## Screening crystals that contain molybdenum for a given density

This search runs through 12 crystals that contain molybdenum one at a time, calculating the density with EAM in LAMMPS, until one gives 8.70 g/cm³ within 0.30 g/cm³.

The following table gives the mean atomic mass of each candidate, known before the search.

```
candidate   structure  mean atomic mass (u)
TaCo3Ni3Mo         Pm                 78.72
Ta3Mo            P2/m                159.70
Ti2Mo5           C2/m                 82.21
TaMo2       CdI2 type                124.28
AuMo2           P-3m1                129.62
Ag4Mo            I4/m                105.49
AgMo             R-3m                101.91
Ag6Mo           Fm-3m                106.17
W4Mo3            C2/m                146.17
TaW3Mo2          Amm2                154.06
ZrMo        CsCl type                 93.59
TiPt4Mo         F-43m                154.02
```

The choice of the next candidate follows a trend from earlier results for crystals that contain molybdenum: where the mean atomic mass is higher, the density is mostly higher as well.

The calculation for TaW3Mo2 comes first and yields 15.88 g/cm³.

Above target, so the next candidate is Ti2Mo5, with a lower mean atomic mass of 82.21 u. It gives 8.49 g/cm³.

With this result inside the tolerance, the crystal is identified and the search is complete after two runs.